We are looking for a crystal among 11 crystals that contain lanthanum with a transverse speed of sound of 1.64 km/s, give or take 0.06 km/s. Each candidate is calculated in turn with PET-OMat-S in UPET.

Earlier calculations give the volume per atom for each candidate:

| candidate | structure | volume per atom (Å³) |
|---|---|---|
| LaEuV2O8 | I-4m2 | 15.2 |
| LaAuSb2 | P4/nmm | 26.5 |
| La2Al3Ru | R-3m | 21.0 |
| LiLa2ZnIn2 | P-6m2 | 26.6 |
| La2Ag17 | R-3m | 20.4 |
| La2TiRuO6 | R-3 | 12.4 |
| LaMn4Ga8 | I4/mmm | 16.1 |
| La2FeCoO6 | Fm-3m | 11.6 |
| LaZn3SiPb | P6_3/mmc | 21.8 |
| LaYAl4Rh6 | P6/mmm | 17.4 |
| La3Zn2Tl | P-3m1 | 28.5 |

The choice is guided by a trend seen in earlier results for crystals that contain lanthanum: the ones with a larger volume per atom mostly have a lower transverse speed of sound.

The first candidate is La2Al3Ru, and its transverse speed of sound comes out as 2.38 km/s. To bring the value down, we choose a crystal with a larger volume per atom, namely LaAuSb2 (26.5 Å³). The result is 1.78 km/s. A linear estimate from the last two results points to a volume per atom of roughly 27.8 Å³. The closest remaining candidate is La3Zn2Tl, at 28.5 Å³, which gives 1.53 km/s. A linear estimate based on the last two results lands at a volume per atom of about 27.6 Å³. The nearest remaining candidate, LiLa2ZnIn2 (26.6 Å³), gives 1.62 km/s. This is close enough to the target of 1.64 km/s, so the search ends with this crystal after four runs.